NaNO2 (Imm2): the pressure is sought at which the minimum direct gap equals 2.82 eV within 0.02 eV. Runs use r2SCAN in VASP. Geometry relaxation was done separately, with PBEsol. Runs are available only at 0, 2.5, 5 and 10 GPa.

Run 1 at 0 GPa yields 3.00 eV. Run one sat at the edge of the available settings and came out too high. With one side left to search, 5 GPa is next. Result: 2.82 eV. This is within tolerance. The search ends.